## Which of the crystals of space group Cmcm has the required minimum optical phonon frequency

Which of 11 crystals of space group Cmcm has a minimum optical phonon frequency of 74.93 cm⁻¹, within 6.00 cm⁻¹? To answer this, we calculate the minimum optical phonon frequency of one candidate after another with PET-OMAD-S in UPET 0.3.1.

We begin from the values of volume per atom found in earlier calculations, which are given for each candidate in the table.

```
candidate	volume per atom (Å³)
CaSi	23.01
HfPd	18.09
ZrSi2	16.30
InCl	27.70
LiTi2N3	10.96
YGa	23.13
LaPt	24.66
Zn2PdPt	13.82
K2AgP	27.27
TiNb2N3	10.07
Li2RuSb2	20.80
```

Since earlier results for crystals of space group Cmcm show that a larger volume per atom mostly accompanies a lower minimum optical phonon frequency, we let the volume per atom guide the choice. Starting with HfPd, we obtain 90.35 cm⁻¹. This is too high, so a crystal with a larger volume per atom is taken next: CaSi, with a volume per atom of 23.01 Å³. It gives 162.95 cm⁻¹. For CaSi, the value moved away from the target rather than toward it. The volume per atom is therefore not the only factor, and the search goes on. As the result is too high, we proceed to InCl, whose volume per atom of 27.70 Å³ is larger. The calculation gives 26.29 cm⁻¹. Assuming a straight-line relation between the last two results, we arrive at a volume per atom of about 26.03 Å³. Taking K2AgP, at 27.27 Å³ the nearest remaining, we find 72.34 cm⁻¹. The value is within the tolerance of the target, and this crystal is the one sought.